**The biaxial strain in the (001) plane at which MgZnO2 (C2/m) reaches a target minimum direct gap**

For MgZnO2 (C2/m), we search for the biaxial strain in the (001) plane that gives a minimum direct gap of 2.43 eV within 0.03 eV. The calculations use PBE in VASP 6.6.1. We use crystal structures that were relaxed beforehand with PBEsol. Calculations are possible at -1.5, 0, +1.5 and +3 % and at no intermediate or further settings.

The search begins at +3 %, where the result is 2.05 eV.

A first result below the target at the outermost setting leaves only one direction open. The search therefore turns to 0 % and finds 2.43 eV. The value falls within the tolerance, and the search concludes here.